**Finding the share of Zn replaced by Mg at which ZnO (zinc blende) has the wanted bulk modulus**

We want to find the share of Zn replaced by Mg at which the bulk modulus of ZnO (zinc blende) comes to 145.55 GPa, to within 1.00 GPa, using LDA calculations in VASP 6.6.1. The calculations can be done at 0, 25, 50, 75 and 100 % and at no other settings.

The first run, at 25 %, gives 153.05 GPa. The value is above the target. With only one point we cannot yet see the direction, so the next run was at 50 %, giving 145.15 GPa.

That meets the target of 145.55 GPa within the tolerance, which ends the search after two runs. For exactly 145.55 GPa, interpolation between the runs gives a setting of about 48.7 %.